Here we search among crystals. There are 13 crystals that contain phosphorus to choose from. We want a mean nearest-neighbour distance of 2.7273 Å (within 0.0200 Å). Each calculation uses GPAW with PBE and covers one candidate.

Each candidate's mean atomic mass is known in advance. The table gives it:

| candidate | structure | mean atomic mass (u) |
|---|---|---|
| GaP | Pa-3 | 50.35 |
| AlInAsP | R3m | 61.92 |
| Be4SiGe3As4P4 | Cm | 44.10 |
| Ba3As4P2I4 | P3m1 | 98.56 |
| AlInBiP | Pmm2 | 95.44 |
| WP2 | C2/m | 81.93 |
| In8AsP7 | R3 | 75.64 |
| HgRuP2 | R3m | 90.90 |
| Hf2PN | R-3m | 100.49 |
| ZnSnAsP | R3m | 72.50 |
| In4Sb3P | P-43m | 106.94 |
| Bi4PBrO4 | C2/m | 101.08 |
| SrPbPI | Pmm2 | 113.17 |

In earlier results for crystals that contain phosphorus, mean atomic mass and mean nearest-neighbour distance mostly rise together. So we pick candidates by their mean atomic mass.

1. The first candidate is Bi4PBrO4. Its mean nearest-neighbour distance comes out at 2.4102 Å.
2. To bring the value up, the next candidate has a higher mean atomic mass: SrPbPI (113.17 u). The result is 2.9076 Å.
3. A linear estimate gives a mean atomic mass of about 108.79 u. We choose In4Sb3P, whose mean atomic mass of 106.94 u is the closest remaining. The calculation gives 2.7189 Å.

This crystal meets the target, 2.7273 Å, and we stop after three runs.